### Finding the strain along [111] under uniaxial stress at which CdS (zinc blende) reaches a target volume per atom

For CdS (zinc blende), the strain along [111] under uniaxial stress is sought at which the volume per atom comes to 24.729 Å³, with a tolerance of 0.020 Å³. Each run is a Stillinger-Weber calculation in LAMMPS. Calculations are available only at -0.75, 0, +0.75 and +1.5 %.

Beginning at 0 %, the calculation returns 24.833 Å³. So far the value is too high. It is known that stretching a crystal usually gives it more volume. The next run accordingly used -0.75 % and obtained 24.721 Å³. This satisfies the tolerance around the target 24.729 Å³, and the search concludes after two runs. An interpolation between the calculated points puts exactly 24.729 Å³ at about -0.696 %.